Which of 9 crystals that contain lead has a shear modulus of 15.11 GPa within 1.00 GPa? Candidates are calculated one at a time with SevenNet-0 in SevenNet 0.13.0. Formation energy for each candidate, from earlier calculations:

| candidate | structure | formation energy (eV/atom) |
|---|---|---|
| LaAl2Pb2 | P-3m1 | -0.1533 |
| Sc4AgPb | P-6m2 | -0.3057 |
| BaSrPb2O6 | P4/mmm | -1.6860 |
| Zr6SnPbO8F12 | F-43m | -3.2628 |
| PbTe | rock salt | -0.4374 |
| ZrPbS2F2 | P4mm | -1.8825 |
| Sn2PbTe2Se | P3m1 | -0.4008 |
| SrPb2F6 | P-3m1 | -2.8867 |
| TiPbTeO2 | P4/mmm | -1.2497 |

Guide for crystals that contain lead: a higher formation energy mostly means a lower shear modulus, according to earlier results.

Candidate 1: BaSrPb2O6. Result: 41.98 GPa.

To bring the value down, a crystal with a higher formation energy is taken: Sc4AgPb, at -0.3057 eV/atom. Its result is 8.49 GPa.

By a linear estimate from the last two results, the target lies at a formation energy near -0.5785 eV/atom. PbTe, at -0.4374 eV/atom, is the closest remaining candidate and gives 21.40 GPa.

The last value is too high. Moving to a higher formation energy, the next candidate is Sn2PbTe2Se, with -0.4008 eV/atom. It gives 12.54 GPa.

The formation energy window set by the results and the search rule, -0.4374 eV/atom to -0.4008 eV/atom, contains no untried candidate, so the search ends without a match. The closest result was for Sn2PbTe2Se, which gave 12.54 GPa.